Calculations with PBE in VASP 6.6.1 were used to find the pressure giving Ba2ZnMoO6 (Fm-3m) a minimum direct gap of 2.495 eV, within 0.009 eV. Runs were possible only at the following settings: 0, 4, 8, 12 and 16 GPa.

A first run at 0 GPa gave 2.323 eV. After the first run at an extreme setting gave a value that was too low, the search was limited to settings on one side. The result for 8 GPa was 2.424 eV.

A linear estimate from the last two runs put the target at about 13.6 GPa. The run was made at 12 GPa, the nearest available, and gave 2.472 eV. The step had helped but fell short, and a run further on at 16 GPa gave 2.517 eV. Neither 12 GPa nor 16 GPa, adjacent among the available settings, gave a result within the tolerance, although 2.495 eV lay between their results. Interpolating linearly between the two suggested about 14.0 GPa. The better result came from 16 GPa, with 2.517 eV.